At which pressure does the Drude plasma energy of TaC (rock salt) hit 8.36 eV, within 0.01 eV? We find out by running PBE calculations in Quantum ESPRESSO. Keep in mind that the calculations can only be done at 0, 2.5, 5, 7.5 and 10 GPa.

The first run, at 0 GPa, gives 8.19 eV. The starting run used an end-of-range setting, and the result undershot. Only one side is left to try, so 2.5 GPa comes next, with a result of 8.23 eV.

The straight line through the two most recent runs hits the target around 10.6 GPa. At 10 GPa, the nearest available setting, we get 8.36 eV. The search ends here, since this is within the tolerance. Total: three runs.